We seek, among 13 crystals that contain antimony, one with a density of 9.47 g/cm³ (tolerance 0.20 g/cm³). Candidates are calculated one by one with PBEsol in GPAW.

The mean atomic mass, already known for each candidate, is listed below.

<table>
<tr><th>candidate</th><th>structure</th><th>mean atomic mass (u)</th></tr>
<tr><td>MgAuSb</td><td>half-Heusler</td><td>114.35</td></tr>
<tr><td>Mg2Sb</td><td>antifluorite</td><td>56.79</td></tr>
<tr><td>GaAlSb2</td><td>P-4m2</td><td>85.06</td></tr>
<tr><td>Na3SbSe4</td><td>I-43m</td><td>63.33</td></tr>
<tr><td>ScPtSb</td><td>half-Heusler</td><td>120.60</td></tr>
<tr><td>AlGa3Sb4</td><td>P-4m2</td><td>90.40</td></tr>
<tr><td>Al3Ga5Sb6As2</td><td>Pm</td><td>81.87</td></tr>
<tr><td>CoSbO3</td><td>P4mm</td><td>45.74</td></tr>
<tr><td>Li6SbAs</td><td>Amm2</td><td>29.79</td></tr>
<tr><td>Li4SiSnSb4</td><td>Amm2</td><td>66.16</td></tr>
<tr><td>AlGa3Sb2As2</td><td>Amm2</td><td>78.69</td></tr>
<tr><td>Au4Pb2SbP3</td><td>Cm</td><td>141.70</td></tr>
<tr><td>GaIn3Sb2As2</td><td>Fmm2</td><td>100.94</td></tr>
</table>

Among crystals that contain antimony, a higher mean atomic mass has mostly gone with a higher density in earlier results, and we use this to choose.

1. Candidate 1 is Au4Pb2SbP3, with a density of 10.29 g/cm³.
2. The result is too high, so a crystal with a lower mean atomic mass comes next: ScPtSb, with a mean atomic mass of 120.60 u. It gives 9.57 g/cm³.

That is close enough to the target, so this crystal is the answer.